The aim is to find, among 16 crystals that contain nickel, one with a maximum zone-centre phonon frequency without LO shift of 298 cm⁻¹, within a tolerance of 10 cm⁻¹. The calculations use PET-OMat-S in UPET 0.3.1 and are done one candidate at a time. Before the search, we already know the mean atomic mass of each candidate, as listed below.

```
candidate           mean atomic mass (u)
CrFeNiPt (P4mm)                     90.4
Co3Ni2Si10 (R-3m)                   38.3
Co2NiIrAs2 (P-62m)                  86.4
Ni2TeSe (P-3m1)                     81.0
Ni7RuSi4 (C2/m)                     52.0
TiNi2W (P4/mmm)                     87.3
ZnBe6Ni (R-3m)                      22.3
Al4NiAg3 (R3)                       61.3
FeNiPdPt (Pmmm)                    104.0
Hf2Ni (I4/mcm)                     138.6
Co3Ni3Sn2 (Pmm2)                    73.8
CoNiCuSn (F-43m)                    75.0
Fe3CoNi5Pt3 (Pmm2)                  92.1
NaYNi4Si2 (P-6m2)                   50.4
MnCo2Ni4Ru (Pmm2)                   63.6
La2TiNiO6 (P4/mmm)                  48.0
```

The choice is guided by what earlier results show for crystals that contain nickel: where the mean atomic mass is higher, the maximum zone-centre phonon frequency without LO shift is mostly lower.

For the first candidate, NaYNi4Si2, the maximum zone-centre phonon frequency without LO shift comes out as 381 cm⁻¹. The result lies above the target, so the search moves to a higher mean atomic mass. MnCo2Ni4Ru, at 63.6 u, gives 269 cm⁻¹. A linear estimate from the last two results points to a mean atomic mass of about 60.2 u. The closest candidate left is Al4NiAg3, at 61.3 u. It gives 308 cm⁻¹. So this is the crystal that was looked for, and no further candidates need to be checked.